The energy above the undeformed crystal of YN (rock salt) should come to 1.7 meV/atom, within 0.5 meV/atom. Runs with r2SCAN in the unnamed code search for the uniaxial strain along z that gives it. We can run at -3, -2.5, -1.5, -1 and -0.5 % only.

At -0.5 %, the first run gives 0.4 meV/atom.
The value so far is too low. Since the energy rises as the crystal is deformed further, the next run uses -1 %, which gives 1.6 meV/atom.
That is close enough to the target of 1.7 meV/atom, and the search stops after two runs.